At what pressure does the lattice parameter b of TaNbSiGe (Pmm2) come to 8.1139 Å, within 0.0020 Å? Calculations with PBEsol in VASP will settle this. It is worth stating the constraint explicitly: the only settings available for runs are 0, 1.5, 3 and 6 GPa.

The first calculation is done at 3 GPa. It gives 8.0942 Å.

The value so far is too low. Since pressure usually shortens the lattice parameters, the next setting should lie on the side this indicates, and so we take 0 GPa, which gives 8.1143 Å. With this the target of 8.1139 Å is reached within the tolerance, and the search ends after two runs.